Which of 13 crystals that contain tin has a formation energy of 0.6001 eV/atom? A deviation of up to 0.1000 eV/atom is accepted. The formation energy is computed with PBEsol in Quantum ESPRESSO, for one crystal after another. The search uses the known mean atomic mass of each candidate, given below.

| candidate | mean atomic mass (u) |
|---|---|
| SnC2O6 (C2) | 26.53 |
| HfSn3O8 (C2/m) | 55.22 |
| NiAuPdSn (P3m1) | 120.20 |
| Sc2SnO5 (Pnma) | 36.08 |
| GeSn3C2 (Imm2) | 75.46 |
| CuAuPdSn (P3m1) | 121.41 |
| In2AgSn2 (I4mm) | 114.99 |
| CaSnBN (P4/nmm) | 45.90 |
| Ti2AlSn (P6_3/mmc) | 60.36 |
| Sr4Li4Al3Sn (P3m1) | 48.16 |
| Si2Sn3C3 (P3m1) | 56.04 |
| K2SnCl6 (Fm-3m) | 45.51 |
| SiGe2SnO8 (P1) | 35.00 |

In earlier results for crystals that contain tin, the mean atomic mass and the formation energy mostly rise together. Candidates with a higher mean atomic mass are therefore expected to have a higher formation energy. This guides the choice. Ti2AlSn is calculated first. It gives −0.2092 eV/atom. This result is too low. The next candidate therefore has a higher mean atomic mass. It is GeSn3C2, with a mean atomic mass of 75.46 u. Its result is 0.6662 eV/atom. The calculation for GeSn3C2 yields 0.6662 eV/atom, which satisfies the target. No further candidates are needed. The search used two runs.